Out of 12 crystals that contain boron, which one has a band gap on the k-point mesh of 0.6 eV, within 0.1 eV? We calculate band gap on the k-point mesh one candidate at a time with PBE+U in VASP. A gap below 0.1 eV counts as zero. We start from the mean atomic mass of each candidate, which is already known:

| candidate | mean atomic mass (u) |
|---|---|
| Li3CoB3O7 (P-1) | 16.01 |
| FePtBO4 (Pnma) | 46.53 |
| MnAlBO4 (Ccc2) | 22.39 |
| EuB2C (Pbam) | 46.40 |
| Fe5B3O9F (Cm) | 26.37 |
| AlCo3B6O15 (R3) | 20.35 |
| Eu2GdRh7B2 (P6_3/mmc) | 100.26 |
| Gd2GaOs2B2 (C2/c) | 112.33 |
| LaGd3B24 (P4/mmm) | 31.07 |
| Gd5Fe2B6 (R-3m) | 74.06 |
| Cr3BTeO9 (P6_3) | 31.31 |
| CaCo2B2O6 (I4cm) | 25.05 |

Here's a helpful pattern: among crystals that contain boron, the mean atomic mass and the band gap on the k-point mesh tend to move in opposite directions. A higher mean atomic mass mostly means a smaller band gap on the k-point mesh.

1. Starting with MnAlBO4, the result is 3.4 eV.
2. The value being too high, the search turns to Eu2GdRh7B2, which has a higher mean atomic mass (100.26 u). Its calculated value is 0.0 eV.
3. Too low. Next is Gd5Fe2B6, whose mean atomic mass is lower at 74.06 u, and it gives 0.0 eV.
4. Since the result is below the target, we pick FePtBO4 with its lower mean atomic mass of 46.53 u. That gives 1.1 eV.

So here's where we ended up after four runs. Going by the results and the rule we searched with, the crystal we want should have a mean atomic mass between 46.53 u and 74.06 u. None of the candidates we haven't tried falls in that window, though. The closest we got was FePtBO4, at 1.1 eV.